Mean nearest-neighbour distance of Ti3C2F (P-4m2) as a function of shear strain between [100] and [001]

At which shear strain between [100] and [001] does the mean nearest-neighbour distance of Ti3C2F (P-4m2) come to 2.158 Å, within 0.001 Å? Runs with PBEsol in the unnamed plane-wave code were made to find out. The set of settings was fixed in advance at 0, +1.12, +2.25 and +3.38 %, so runs could be made at these values only.

At +2.25 %, the first run gave 2.148 Å. The value was too low. With only one run, the direction was unknown, so a second run followed at +3.38 %, giving 2.138 Å. A linear estimate from the last two runs put the target at about +1.1 %. The run was made at +1.12 %, the nearest available, and gave 2.158 Å. This was within the tolerance, and the search ended after three runs.